For CaBe2As2 (P-3m1), the strain along [0001] under uniaxial stress giving a minimum direct gap of 1.6 eV, with a tolerance of 0.1 eV, was searched for. The calculations were carried out at the PBEsol level using Elk 10.4.9. The calculations were based on structures relaxed in advance with r2SCAN. Runs are available at -2, -1, 0, +1 and +2 % only.

The first run, at +1 %, gave 1.2 eV. With the value below the target and only one run available, a second point was required. At 0 %, 1.3 eV was obtained. A linear estimate from the two most recent runs gives about −3.0 %. Since −2 % is the nearest available setting, it was used. The result was 1.6 eV. This lies within the tolerance, and the search is ended.

In the table below, each run described above is given in the order of execution.

```json
[
  {"strain (%)": 1, "minimum direct gap (eV)": 1.2},
  {"strain (%)": 0, "minimum direct gap (eV)": 1.3},
  {"strain (%)": -2, "minimum direct gap (eV)": 1.6}
]
```